### Searching crystals of space group P4/nmm for a wanted Grüneisen parameter

Which of these 12 crystals of space group P4/nmm has a Grüneisen parameter of 1.93, within 0.03? I answered this with PET-OMAD-S calculations in UPET, one candidate after another.

For reference, here is the formation energy of every candidate from earlier calculations.

<table>
<tr><th>candidate</th><th>formation energy (eV/atom)</th></tr>
<tr><td>TaMo</td><td>-0.1159</td></tr>
<tr><td>RbLiSe</td><td>-1.2009</td></tr>
<tr><td>ZrAg</td><td>-0.1482</td></tr>
<tr><td>NaAlSi</td><td>-0.0885</td></tr>
<tr><td>ZrSiSe</td><td>-1.1864</td></tr>
<tr><td>CuW</td><td>0.3028</td></tr>
<tr><td>Cu2As</td><td>0.0114</td></tr>
<tr><td>HfSiSe</td><td>-1.0871</td></tr>
<tr><td>ZrSiS</td><td>-1.3510</td></tr>
<tr><td>KNaTe</td><td>-0.9839</td></tr>
<tr><td>TiAg</td><td>-0.0697</td></tr>
<tr><td>VRuN</td><td>-0.7231</td></tr>
</table>

For crystals of space group P4/nmm, earlier results suggest that the Grüneisen parameter is mostly larger when the formation energy is higher. I pick the next candidate with this in mind. For Cu2As, the first candidate, I get 2.15. The result is too high. Next is TaMo, whose formation energy is lower at -0.1159 eV/atom, and it gives 1.57. The last two results define a straight line that reaches the target at a formation energy of about -0.0369 eV/atom. Of the candidates not yet calculated, TiAg (-0.0697 eV/atom) is closest, and its result is 1.94. I stopped here, since this crystal fits the target of 1.93.